## Finding the biaxial strain in the (0001) plane that gives AlGa2As2P (P3m1) the wanted band gap

The goal is a band gap of 0.59 eV for AlGa2As2P (P3m1), within 0.01 eV. We change the biaxial strain in the (0001) plane and calculate the band gap with LDA, using GPAW. The crystal structures were relaxed beforehand with another method, PBE. You can run the calculation at -1, -0.5, 0, +0.5 and +1 %, but at no other setting.

The first run is at -0.5 %. It gives 0.68 eV. This is too high. One run does not show which way to go. So we make a second run at 0 %. It gives 0.63 eV. From the last two runs, a straight line points to about +0.40 %. We use +0.5 %, the nearest available setting. The result is 0.59 eV. The result is within the tolerance. The search is done.